The question here is the share of Se replaced by S at which KLiSe (P4/nmm) attains a density of 2.386 g/cm³, within 0.040 g/cm³, and it is answered by calculations with PBEsol in VASP 6.6.1. Runs could be performed at 0, 25, 50, 75 and 100 % and at no other settings.

The first run, at 50 %, gives 2.504 g/cm³. With the result too high and no direction yet known, a second run is made at 0 %, giving 2.907 g/cm³. A straight line through the last two runs reaches the target at about 65 %. The nearest available setting is 75 %, which gives 2.288 g/cm³. The search therefore ends without a match. Its closest result is 2.288 g/cm³, obtained with 75 %. The target of 2.386 g/cm³ lies between the results for 50 % and 75 %, and a straight line through them would reach it at roughly 64 %.

Below, each of the runs described in this section is listed in the order in which it was made.

| share replaced (%) | density (g/cm³) |
|---|---|
| 50 | 2.504 |
| 0 | 2.907 |
| 75 | 2.288 |